Using VASP with PBEsol, a series of runs is made to locate the biaxial strain in the (0001) plane at which the mean nearest-neighbour distance of Ca3Ag3As2P (P-6) matches 2.7748 Å to within 0.0050 Å. The set of permitted settings is limited to -2.4, -1.2, 0, +1.2 and +2.4 %, and any run must use one of these.

Starting at 0 % yields 2.7547 Å.

It is known that stretching a crystal usually moves its atoms apart. With the present value too low, the search therefore moves to +1.2 %, which returns 2.7773 Å.

With this the target of 2.7748 Å is met to within tolerance, and no further runs are needed.